### A worked search: the shear modulus of crystals of space group P6_3/mmc

Which of 8 crystals of space group P6_3/mmc had a shear modulus of 45.06 GPa, within 9.00 GPa? To find out, we calculated the shear modulus of one candidate at a time, using AM05 in SIESTA 5.4.2.

Earlier calculations had given us the mean nearest-neighbour distance for each candidate. The table below lists them.

| candidate | mean nearest-neighbour distance (Å) |
|---|---|
| ScSb | 2.87 |
| WN2 | 1.64 |
| MoN2 | 1.62 |
| NbP | 2.43 |
| ScN | 2.14 |
| C | 1.54 |
| Ge | 2.48 |
| Sn | 2.85 |

Among crystals of space group P6_3/mmc, a larger mean nearest-neighbour distance had mostly gone together with a lower shear modulus in earlier results. This pattern helped us decide which candidate to try.

The first candidate was C, and its shear modulus came out as 528.65 GPa. We were above the target. Following the rule of thumb, we tried ScSb, whose mean nearest-neighbour distance of 2.87 Å is larger. The result was 11.18 GPa. Using a linear estimate from the last two results, we expected the target at a mean nearest-neighbour distance of about 2.78 Å. Among the remaining candidates, Sn was nearest, at 2.85 Å. It gave 23.93 GPa. Too low. We moved to a crystal with a smaller mean nearest-neighbour distance and chose Ge, at 2.48 Å. Its result was 49.26 GPa. This crystal met the target of 45.06 GPa within the tolerance, so we stopped.